Aim: a crystal among 9 crystals that contain barium with a volume per atom of 12.8 Å³, within 0.5 Å³. Method: PET-OMAD-S in UPET, one candidate at a time.

I use the known mean atomic mass of each candidate, given in this table:

```
candidate,mean atomic mass (u)
Ba3ZrTi2O9 (Amm2),49.53
BaZrAg2Sb4 (P4mm),116.42
Ba2TiSbS6 (P-3m1),63.66
BaSrCaMgSi2O8 (P3m1),33.82
BaCaPd4Bi4 (I4/mmm),143.90
Ba3SrZr2Nb2O12 (I4mm),52.99
BaSrHfSnO6 (F-43m),61.81
Ba2Ca2Zn3HgO8 (P4/mmm),54.97
Ba2CuBrO2 (R-3m),75.02
```

Among crystals that contain barium, a higher mean atomic mass has mostly gone with a larger volume per atom in earlier results. I let this guide my choice.

The first candidate is BaZrAg2Sb4, which gives 25.3 Å³.

With the result above the target, I go to a lower mean atomic mass and calculate Ba3ZrTi2O9 (49.53 u). It gives 13.2 Å³.

The result is close enough to 12.8 Å³, so this crystal is my answer.